## Finding the strain along [1-100] under uniaxial stress that gives MgZn5O6 (P3m1) a target uniaxial stress

Using VASP at the r2SCAN level, we search for the strain along [1-100] under uniaxial stress that brings the uniaxial stress of MgZn5O6 (P3m1) to -1.791 GPa within 0.200 GPa. Within this study, simulations are restricted to -2, -1, +1 and +2 %.

A first calculation at +1 % returns 1.224 GPa.
The value so far is too high. Since more stretching needs more tensile stress, the next run uses -1 % and gives -1.210 GPa.
Still short of the target after a step in the right direction, the search continues at -2 %, yielding -2.433 GPa.
Since neither -2 % nor -1 % gives a result within the tolerance, no setting is found, even though these neighbours bracket the target of -1.791 GPa. The closest is -1 %, at -1.210 GPa. By linear interpolation, the target corresponds to about -1.5 %.